Task: find the biaxial strain in the (110) plane at which the in-plane stress of CdCu2GeSe4 (I-42m) reaches -0.83 GPa within 0.20 GPa, using r2SCAN calculations in VASP 6.6.1. Runs are possible only at -1.5, -0.75, +0.75 and +1.5 %.

Start at +1.5 %, which gives 1.61 GPa. So far the value is too high, and more stretching needs more tensile stress. This points to -0.75 %, giving -0.85 GPa. This is within the tolerance of the target, so the search ends. Interpolated, the value -0.83 GPa itself lies at about -0.732 %.